Search over strain along [010] under uniaxial stress for a wanted density of Ge2N2O (Cmc2_1)

For Ge2N2O (Cmc2_1), the strain along [010] under uniaxial stress was sought at which the density equals 4.539 g/cm³, within 0.006 g/cm³. The answer was obtained from PBEsol calculations in the unnamed plane-wave code. Runs can only be carried out at the following settings: -2, -1, 0, +1 and +2 %.

The search was started at -2 %, where 4.606 g/cm³ was obtained.

So far the value is too high. The next setting, 0 %, was picked on the side indicated by the fact that stretching a crystal usually lowers its density, and it gave 4.536 g/cm³. This agrees with the target of 4.539 g/cm³ within the tolerance. In total, two runs were made.